We search 10 crystals that contain tin for a shear modulus of 22.46 GPa, within 0.70 GPa, calculating one candidate at a time with PET-MAD-S 1.6 in UPET. For each candidate, the mean nearest-neighbour distance is already known from previous calculations:

```
candidate          mean nearest-neighbour distance (Å)
Cu2ZnSnS4 (I-42m)                                 2.32
LaSnPb2 (P4/mmm)                                  3.41
SiSn3 (P-4m2)                                     2.69
Ge2SnS3 (P-3m1)                                   2.76
Ba4CdHgSn2 (R-3m)                                 3.64
Ge3Sn3N8 (R-3m)                                   2.04
Si4SnPbC4 (P3m1)                                  2.00
Ge2SnPb (Pm)                                      2.62
GeSnPb2 (Pmm2)                                    2.78
SnS2 (Fd-3m)                                      2.58
```

For crystals that contain tin, previous calculations show a trend: as the mean nearest-neighbour distance rises, the shear modulus mostly falls. A larger mean nearest-neighbour distance therefore suggests a lower shear modulus.

1. For GeSnPb2, calculated first, the result is 16.80 GPa.
2. This is too low, so a crystal with a smaller mean nearest-neighbour distance is next: SiSn3, with 2.69 Å. It gives 22.94 GPa.

This result lies within the tolerance, which identifies the crystal being searched for.